## Finding the biaxial strain in the (0001) plane that gives Si7PbC8 (R3m) a chosen density

In this example we want to find the biaxial strain in the (0001) plane at which the density of Si7PbC8 (R3m) comes to 4.481 g/cm³, within 0.008 g/cm³. We answer this with calculations using PET-OMat-S in UPET. Only -1, -0.5, 0, +0.5 and +1 % are available as settings for the runs, and any answer must be chosen from among them.

A first run at 0 % gives us 4.565 g/cm³.

Because the current value is too high, we need to push it the other way. Here a basic physical fact helps: stretching a crystal usually lowers its density. Following it, we choose +0.5 % and obtain 4.526 g/cm³.

The last two runs define a straight line that crosses the target at around +1.08 %. At +1 %, the closest setting to that, the result is 4.486 g/cm³.

The result lies within the tolerance, which means the search is finished. Reaching 4.481 g/cm³ took three runs.